Goal: among 12 crystals of the CsCl type, one with a density of 4.4 g/cm³, within 0.2 g/cm³. Candidates run one by one with LDA in VASP. The candidates, with mean atomic mass as already known:

```
candidate  mean atomic mass (u)
YZn                       77.14
KBr                       59.50
CdAg                     110.14
AsTe                     101.26
CuI                       95.22
TlCl                     119.91
TaAl                     103.97
MnRh                      78.92
ZnNi                      62.04
AlCu                      45.26
RbBr                      82.69
InAg                     111.34
```

Among crystals of the CsCl type, a higher mean atomic mass has mostly gone with a higher density in earlier results. The choice follows this.

Start with TlCl. Its density is 7.9 g/cm³. To bring the result down, RbBr was tried, having a lower mean atomic mass of 82.69 u. It gives 4.4 g/cm³. This crystal lies within tolerance of the target, and the search is complete.